Goal: among 16 films that contain iron, find one with a net spin moment per atom of 1.886 μB, within 0.070 μB. Net spin moment per atom is calculated one candidate at a time with r2SCAN in the unnamed code. Structures were relaxed beforehand with PBEsol. Earlier calculations supply density of states near the Fermi level for all candidates, listed below.

```
candidate           crystal structure                     film  DOS within 0.2 eV of the Fermi level (states/eV per atom)
FeNi(110)                      P4/mmm                    3.5 Å                                                        0.9
Mn2FeCoPd2Si2(110)                  –   8 Å, Co at the surface                                                        0.4
Fe2Ni(100)                       C2/m                   18.4 Å                                                        0.7
FeCo(001)                        Imma                    4.0 Å                                                        0.7
Sr3Fe2O5(010)                    Immm                    5.7 Å                                                        0.1
FeNi3B4(010)                     Amm2                    7.1 Å                                                        0.3
FeCoNi(11-20)                    P3m1                    3.7 Å                                                        0.8
Fe3CoNiPd(010)                     Cm                    3.6 Å                                                        0.9
MnFe2Co3Ni(100)                     –  10 Å, Mn at the surface                                                        0.7
Mn4Fe9Co2(001)                      –  13 Å, Co at the surface                                                        0.8
Fe5CoNi2(010)                    Cmm2                    9.6 Å                                                        0.7
Fe3Pt(111)                 Cu3Au type                    8.5 Å                                                        1.1
MnFe5(100)                       P2/m                    9.6 Å                                                        0.7
AlFeCo(010)                         –   8 Å, Al at the surface                                                        0.5
MnFeNiPt(110)                    P4mm                    9.5 Å                                                        0.6
FeCoB2(100)                     I-4m2                    5.8 Å                                                        0.5
```

The choice follows a trend seen before in films that contain iron. A higher density of states near the Fermi level there mostly means a larger net spin moment per atom.

1. Starting point Fe3CoNiPd(010), result 2.067 μB.
2. Result too high. Next candidate FeCoNi(11-20), density of states near the Fermi level 0.8 states/eV per atom, lower than before. Result 1.927 μB.

Match found after two runs: this is the crystal that was sought.